The search is for a crystal among 11 crystals that contain chlorine whose effective electron mass is 0.399 mₑ within 0.020 mₑ. Calculations with r2SCAN in GPAW 26.7.0 are done for one candidate at a time. Values of band gap known from earlier calculations are listed below for each candidate:

```
candidate,band gap (eV)
NaCl (CsCl type),4.92
K2LiLuCl6 (R-3m),5.74
Li8I7Cl (Fm-3m),4.40
Tl2CdCl4 (I4/mmm),3.36
ScCdS2Cl (P2/m),1.60
NaAgBrCl (R3m),2.86
Cs2SnPbBr4Cl2 (I4/mmm),1.28
CsRbNaYCl6 (F-43m),5.65
CsPbBr2Cl (P4/mmm),2.03
KPbCl3 (cubic perovskite),2.38
CsCdCl3 (cubic perovskite),2.46
```

Among crystals that contain chlorine, band gap and effective electron mass mostly rise together according to earlier results. This trend was used to pick the next candidate.

Starting with KPbCl3, a value of 0.276 mₑ is found. This is too low, so a crystal with a larger band gap is taken next: NaAgBrCl, with a band gap of 2.86 eV. It gives 0.327 mₑ. From a straight line through the two most recent results, a band gap of about 3.54 eV is expected to meet the target. Tl2CdCl4, with 3.36 eV, is nearest among those left and yields 0.392 mₑ. The result lies within tolerance, so this is the crystal being searched for.